This entry searches 14 films that contain oxygen for a work function of 5.1 eV, within 0.1 eV. Each candidate is calculated in turn with LDA in VASP.

For each candidate, the mean nearest-neighbour distance is known from earlier calculations. The values follow.

```
candidate,crystal structure,film,mean nearest-neighbour distance (Å)
NaFeO2(11-20),R-3m,4.3 Å,1.9447
Ti4SeO7(110),–,"13 Å, Se at the surface",1.9460
V5Se2O8(100),–,"11 Å, Se at the surface",1.9019
Sr2CuO4(001),I4/mmm,12.1 Å,2.0620
Mg2ZnO3(10-10),P-3m1,10.3 Å,1.9705
TiO(10-10),P-62m,7.1 Å,1.9897
Li3CrAlCoO6(010),–,"8 Å, Cr at the surface",1.8843
CoNi2O3(001),Immm,8.9 Å,1.9332
VRuO4(010),P2_1/c,4.7 Å,1.7951
VO2(100),P4_2/mnm,4.5 Å,1.7703
Li3AlFeCoO6(010),–,"8 Å, Fe at the surface",1.8851
SiPbO4(100),Pmn2_1,4.5 Å,1.8186
CuO(10-10),wurtzite,10.8 Å,1.8567
Li3AlMo2O6(100),C2/m,4.5 Å,1.8799
```

Among films that contain oxygen, those with a larger mean nearest-neighbour distance mostly have a smaller work function. The search uses this as a guide. The search starts with Mg2ZnO3(10-10). The result is 4.2 eV. This is too low. A crystal with a smaller mean nearest-neighbour distance is next: V5Se2O8(100), with 1.9019 Å. It gives 5.1 eV. This crystal is the one sought. The search ends.